To find, among 14 crystals of the CdI2 type, the one with a maximum zone-centre phonon frequency without LO shift of 245.11 cm⁻¹, within 10.00 cm⁻¹, I calculated the candidates one by one using PET-OMAD-S in UPET 0.3.1.

The following table gives the mean nearest-neighbour distance of all the candidates, as found in earlier calculations.

```
candidate,mean nearest-neighbour distance (Å)
SrGe2,2.7529
LiCu2,2.5382
CaGe2,2.6870
PtRu2,2.6111
Ag2Au,2.8527
Cu2Au,2.5480
BaGe2,2.8165
SrSi2,2.6420
LiAu2,2.6769
PdTe2,2.7119
WMo2,2.7165
NaGe2,2.6902
Ag2F,2.4511
NbMo2,2.7348
```

Earlier results for crystals of the CdI2 type show that those with a larger mean nearest-neighbour distance mostly have a lower maximum zone-centre phonon frequency without LO shift, and I used this to guide the choice. I started with SrGe2, whose maximum zone-centre phonon frequency without LO shift came out at 222.22 cm⁻¹. To bring the value up, the next candidate needed a smaller mean nearest-neighbour distance, so I took WMo2 (2.7165 Å), which gave 232.22 cm⁻¹. From a straight line through the last two results I estimated a mean nearest-neighbour distance of about 2.6696 Å, and LiAu2, at 2.6769 Å, was the closest one still untried. Its result was 421.39 cm⁻¹. On a straight line through the previous two points the target falls at a mean nearest-neighbour distance of about 2.7138 Å. Taking the nearest candidate left, PdTe2 (2.7119 Å), gave 179.16 cm⁻¹. A straight line through the last two results puts the target at a mean nearest-neighbour distance of about 2.7024 Å. Of the crystals left, NaGe2 comes nearest, at 2.6902 Å, and it gave 244.40 cm⁻¹. That makes this crystal the one being looked for, and the search stops here.